In this example we ask at which biaxial strain in the (001) plane the density of Sr2MgWO6 (I4/m) reaches 6.344 g/cm³, within 0.010 g/cm³. We answer the question with calculations using SevenNet-0 in SevenNet 0.13.0. In the present case, a calculation can be run at -3.6, -2.4, -1.2 and 0 % only.

A first calculation is made at 0 %. The result is 6.173 g/cm³.

The value so far is too low. We know that stretching a crystal usually lowers its density, so the next setting to try is -1.2 %. It gives 6.257 g/cm³.

A linear estimate from the last two runs places the target near -2.4 %. The closest setting we can use is -2.4 %, and there the result is 6.338 g/cm³.

With this result the target is met within the tolerance. In total the search required three runs.